Goal: find the thickness of a film with (001) faces at which the electron affinity of NaF (rock salt) reaches 0.977 eV, within 0.008 eV. We run PBE calculations in VASP. We take structures that were relaxed beforehand with LDA, not with the method of these calculations. We can run the calculations only at 4.5, 6.8, 9 and 11.3 Å.

We begin with 11.3 Å, which yields 0.950 eV.
The first run uses a setting at the edge of the range and falls short. With settings left on one side only, the search moves to 9 Å, which yields 0.972 eV.
The value is close enough to 0.977 eV, so the search closes after two runs.